## Searching among crystals of space group Cm that contain sulfur for a crystal with a prescribed density

We search 11 crystals of space group Cm that contain sulfur for a crystal with a density of 5.613 g/cm³, accepting deviations up to 0.200 g/cm³. Each candidate is calculated separately with PBE+D3(BJ) in the unnamed code. For every candidate the mean atomic mass is known in advance, and it is given in the table below.

\begin{tabular}{lr}
\hline
candidate & mean atomic mass (u) \\
\hline
VWMo2SO7 & 47.56 \\
Ga6TeSe3S2 & 70.58 \\
Si2SeS3 & 38.55 \\
VWMo2S8 & 56.93 \\
Zr3Se5S & 77.84 \\
V2W2Te3S5 & 84.39 \\
ZrHf2TeSeS4 & 87.00 \\
P2SeS2 & 41.01 \\
HfW2Se2S4 & 92.48 \\
W3Se2S4 & 93.08 \\
W3MoS2O6 & 67.30 \\
\hline
\end{tabular}

For crystals of space group Cm that contain sulfur, earlier results indicate that a higher mean atomic mass mostly comes with a higher density, so the next candidate is picked accordingly. The first candidate is HfW2Se2S4, for which the density comes out as 7.924 g/cm³. Because the last result is too high, we move to W3MoS2O6, whose mean atomic mass of 67.30 u is lower. The calculation yields 8.380 g/cm³. For W3MoS2O6 the result departs from the target instead of approaching it, so the mean atomic mass cannot be all that matters. The search goes on from here. Since the result lies above the target, we turn to a crystal with a lower mean atomic mass, namely Si2SeS3 at 38.55 u. It gives 2.586 g/cm³. From the last two results on a straight line, the target lies at about 53.57 u in mean atomic mass. The run on VWMo2S8 (56.93 u) gives 5.550 g/cm³. This lies within the tolerance around the target of 5.613 g/cm³, so this crystal is the one sought, found after four runs.